### Share of Cr replaced by Mo and the density of states near the Fermi level of Cr3Si (Pm-3n)

We look for the share of Cr replaced by Mo that brings the density of states near the Fermi level of Cr3Si (Pm-3n) to 0.499 states/eV per atom (tolerance 0.010 states/eV per atom), calculating with PBE in GPAW 26.7.0. The calculations can be run at 0, 33.3, 50, 83.3 and 100 % and at no other settings.

At 50 %, the calculation gives 0.659 states/eV per atom.

The result lies above the target. To find the direction, a second run at 0 % follows, giving 0.707 states/eV per atom.

The last step went the wrong way, so the next run is at 83.3 %, on the other side. It gives 0.563 states/eV per atom.

This moves toward the target without reaching it. Going on to 100 % gives 0.505 states/eV per atom.

This matches the target of 0.499 states/eV per atom within tolerance. The search stops after four runs.

Below is the full list of runs described above, in chronological order.

```
share replaced (%)  DOS within 0.4 eV of the Fermi level (states/eV per atom)
50                                                                      0.659
0                                                                       0.707
83.3                                                                    0.563
100                                                                     0.505
```